Tuning the lattice parameter a of MgSnO2 (P4mm) by pressure

This search looks for the pressure that brings the lattice parameter a of MgSnO2 (P4mm) to 3.8954 Å. A deviation of up to 0.0030 Å is accepted. All runs use RPBE+D3 in VASP. The set of possible settings was limited to 0, 2, 4 and 8 GPa.

Run one is at 8 GPa, with a result of 3.8348 Å. The result so far is too low. It is known that pressure usually shortens the lattice parameters. The next run therefore uses 2 GPa. It gives 3.8753 Å.

Fitting a straight line to the last two runs points to about -1.0 GPa. We take 0 GPa as the nearest option. The result is 3.8949 Å. The tolerance is met, and the search stops after three runs.

The runs described above are summarised here in the order in which they were performed.

```
pressure (GPa)	a (Å)
8	3.8348
2	3.8753
0	3.8949
```